Which of 12 crystals that contain niobium has a formation energy of −1.23 eV/atom, within 0.08 eV/atom? To find out, the formation energy was calculated for one candidate after another with PBEsol in VASP 6.6.1.

Earlier calculations give the mean nearest-neighbour distance for every candidate, as shown in the following table.

| candidate | structure | mean nearest-neighbour distance (Å) |
|---|---|---|
| NbCuO3 | R3c | 1.95 |
| Ta2Nb2Sb3As4P | Cm | 2.64 |
| TiNbGe | P3m1 | 2.72 |
| NbV4N5 | R-3m | 2.06 |
| Ti4NbN5 | Immm | 2.10 |
| Nb4Ag | I4/mmm | 2.83 |
| Na3TaNb2O9 | Cm | 2.04 |
| NbRhSi | half-Heusler | 2.53 |
| Nb4VC2N3 | P-6m2 | 2.18 |
| Nb2PtW | Amm2 | 2.74 |
| TiTa2NbN4 | P2/m | 2.16 |
| NbW2Mo2 | Fmm2 | 2.72 |

Among crystals that contain niobium, previous results show that the formation energy is mostly higher where the mean nearest-neighbour distance is larger, so the choice was guided by the mean nearest-neighbour distance. First, NbRhSi was calculated, and the result is −0.67 eV/atom. As this is too high, a crystal with a smaller mean nearest-neighbour distance was needed, and Nb4VC2N3, at 2.18 Å, gives −0.91 eV/atom. The value is above the target, so the next candidate has a smaller mean nearest-neighbour distance. This is NbV4N5 (2.06 Å), which gives −1.18 eV/atom. The result is within the tolerance of the target, which means this is the crystal being looked for. The search took three runs.